The aim is to identify, from 9 crystals that contain mercury, a crystal whose effective electron mass equals 0.678 mₑ with a tolerance of 0.020 mₑ. Candidates are calculated one after another with PBE in Quantum ESPRESSO.

The candidates are listed below together with their band gap, as obtained in earlier calculations.

```
candidate     structure  band gap (eV)
Cd5HgSe3S3           Pm            0.4
BaHgPbSe3           P-6            0.9
ZnHgSn2O6            R3            0.6
Mg3HgS4            P3m1            1.2
SrHgPbSe3           P-6            0.7
Cd4HgS5             R3m            0.5
Cs2HgPdI3Cl3       Fmm2            1.3
MgZn2HgSe4         Pmm2            0.6
MgHgS2              R3m            0.7
```

The choice of candidates is guided by the observation, from earlier results for crystals that contain mercury, that a larger band gap tends to coincide with a larger effective electron mass. The initial calculation, for Cd5HgSe3S3, returns an effective electron mass of 0.048 mₑ. The result is below the target, so BaHgPbSe3, with a larger band gap of 0.9 eV, is calculated next and gives 0.684 mₑ. The result agrees with 0.678 mₑ within the tolerance, so this crystal is the one sought.